Strain along [111] under uniaxial stress as a control on the uniaxial stress of GaCo (CsCl type)

Calculations with PBEsol in SIESTA are used to determine the strain along [111] under uniaxial stress at which GaCo (CsCl type) has a uniaxial stress of 3.45 GPa, to within 0.40 GPa. Calculations are available only at the following settings: -1.6, -0.8, +0.8 and +1.6 %.

The search opens with a run at +0.8 %, which gives 2.58 GPa. The current value is too low, and the physics offers a clear guide here: more stretching needs more tensile stress. Following this, the search turns to +1.6 %, where the value is 4.39 GPa. The settings +0.8 % and +1.6 % are neighbours in the available range, and the target of 3.45 GPa lies between their results, yet neither result falls within the tolerance. The closest is +0.8 %, with 2.58 GPa. A straight line between the two results would reach the target at about +1.18 %.